# The share of Ta replaced by Fe at which Ta (bcc) reaches a given longitudinal speed of sound

This part of the data set asks at which share of Ta replaced by Fe the longitudinal speed of sound of Ta (bcc) reaches 4.725 km/s, within 0.060 km/s. The answer comes from calculations with PET-OMat-S in UPET. Within this data set, results can only be looked up at 0, 25, 50, 75 and 100 %.

The first setting tried is 50 %, and the result is 4.580 km/s. Too low so far. A second point is needed to find the direction, and the run at 0 % gives 3.764 km/s. That moved away from the target. The search therefore turns to 75 %, on the other side, which gives 4.904 km/s. The search stops here without a setting that fits. The neighbouring settings 50 % and 75 % give results on both sides of 4.725 km/s, but both are outside the tolerance. The closer of the two is 50 %, with 4.580 km/s. A straight line between them suggests about 61 % as the point where the target would be met.